This search looks for the biaxial strain in the (0001) plane at which the maximum zone-centre phonon frequency without LO shift of PdTe2 (CdI2 type) equals 187.39 cm⁻¹, to within 0.40 cm⁻¹. All runs are done with PBEsol in GPAW. The available settings are -0.8, 0, +0.8 and +1.6 %, and no others can be run.

A first run at 0 % gives 184.80 cm⁻¹.

The value is too low. With only one run the direction is unknown, so the next run is at -0.8 %. It gives 187.35 cm⁻¹.

This is within the tolerance. The search is complete.